## The density of W4TeSe4S3 (Cm) as a function of share of W replaced by Nb

This section follows a search for the share of W replaced by Nb at which the density of W4TeSe4S3 (Cm) equals 7.214 g/cm³ within 0.100 g/cm³, using r2SCAN+D3(BJ) in VASP. The calculations can only be run at the following settings: 0, 25, 50, 75 and 100 %.

Our first run is at 75 %. It gives 6.462 g/cm³. Too low, then. To learn which way to go, a second run is made at 100 %, and it gives 5.750 g/cm³. Drawing a straight line through the last two results, we expect the target near 49 %. We run the closest available setting, 50 %, and obtain 7.217 g/cm³. This is within the tolerance of the target, so the search ends here.